**The thickness of a film with (11-20) faces that gives HfTaCN (R3m) a chosen surface energy**

The aim is to find the thickness of a film with (11-20) faces at which the surface energy of HfTaCN (R3m) reaches 2.158 J/m², within 0.002 J/m². Calculations with SevenNet-0 in SevenNet 0.13.0 answer this. Calculations could be carried out at 4.7, 6.3, 7.9 and 9.5 Å and at no other settings.

The first run, at 4.7 Å, gives 2.342 J/m². Since the first setting lies at one end of the range, a result that is too high leaves only one side open. The search moves to 7.9 Å. This run gives 2.157 J/m². This is close enough to the target value of 2.158 J/m². The search therefore ends.